At which biaxial strain in the (001) plane does the mean nearest-neighbour distance of BaFeO3 (cubic perovskite) reach 2.1153 Å, within 0.0002 Å? Calculations with PBEsol in VASP are used to find it. No settings other than -1, -0.5, 0, +0.5 and +1 % can be run.

Starting at 0 % gives 2.1139 Å. The current value is too low. Since stretching a crystal usually moves its atoms apart, the next run uses +0.5 %, which gives 2.1149 Å. The last step went in the right direction but not far enough. The next run, at +1 %, goes further and gives 2.1160 Å. Result: no setting within tolerance. Best available is +0.5 % at 2.1149 Å. The target of 2.1153 Å falls between +0.5 % and +1 %, and a linear fit between them gives about +0.68 %.